We want to find, among 15 crystals of space group Amm2, one with a shear modulus of 11 GPa give or take 1 GPa. Each candidate is calculated in turn using UPET with PET-MAD-S 1.6+D3(BJ). The table below lists the volume per atom of each candidate, taken from earlier calculations.

| candidate | volume per atom (Å³) |
|---|---|
| Al4SbAs3 | 24.15 |
| Mg3Cd5Te8 | 33.93 |
| Zn4Te2SeS | 24.26 |
| Al4SbAs2P | 23.50 |
| GaInAs2 | 25.13 |
| In4SbP3 | 27.45 |
| MoSiN2F4 | 14.19 |
| Ga4SbAs3 | 23.92 |
| ScNbF8 | 11.76 |
| AlGaB2N4 | 8.13 |
| Al2Ga2SbAs3 | 24.03 |
| Al2In2SbP3 | 24.73 |
| NbInF8 | 12.32 |
| In4SbAs3 | 29.52 |
| K4Ag2BiAs | 31.60 |

In earlier results for crystals of space group Amm2, the shear modulus was mostly lower where the volume per atom was larger. We use that to pick the next candidate. Our first calculation is for Al2Ga2SbAs3, with a result of 37 GPa. Too high, so we pick a candidate with a larger volume per atom. In4SbAs3 has 29.52 Å³ and gives 22 GPa. The last two results, joined by a straight line, point to a volume per atom near 33.55 Å³. Running Mg3Cd5Te8, whose volume per atom of 33.93 Å³ is the nearest among those left, gives 12 GPa. This crystal meets the target within the tolerance. The search took three runs in total.